Identifying a crystal with the required estimated Vickers hardness among crystals of 5 elements

The aim is to identify which of 12 crystals of 5 elements has an estimated Vickers hardness of 4.16 GPa, within 0.07 GPa. The estimated Vickers hardness is calculated for one candidate at a time, using PET-OMAD-S in UPET. Earlier calculations provide the bulk modulus for every candidate, as summarised in the following table.

```
candidate            bulk modulus (GPa)
Al4GaIn5Sb8As2 (C2)                  47
Al3Ga3Sb2As3P (Cm)                   62
Al2GaInSb3As (Pm)                    50
Al3GaSbAs2P (Pm)                     64
Al2In2SbAsP2 (Pm)                    61
GaIn3SbAs2P (Pm)                     54
Al7InSb2As2P4 (Cm)                   66
AlGa2InSb2As2 (Cm)                   53
GaIn3Sb2AsP (Pmm2)                   50
AlGa2In2SbAs4 (Cm)                   56
Al2Ga2InSb4As (C2)                   50
Al5GaIn6As2P10 (P1)                  70
```

Among crystals of 5 elements, a higher bulk modulus has mostly been found together with a higher estimated Vickers hardness in earlier results, and the search is directed accordingly. Starting with Al2In2SbAsP2, the result obtained is 4.34 GPa. The value lies above the target. The search therefore moves to AlGa2In2SbAs4, whose bulk modulus of 56 GPa is lower, and obtains 4.33 GPa. This is too high, so a crystal with a lower bulk modulus is chosen next: GaIn3SbAs2P, with a bulk modulus of 54 GPa. It gives 3.80 GPa. The search ends without a match. Based on the results so far and the rule that guided the search, the wanted crystal should have a bulk modulus between 54 GPa and 56 GPa, but none of the remaining candidates falls in that interval. After three runs, the closest result was that of AlGa2In2SbAs4, at 4.33 GPa.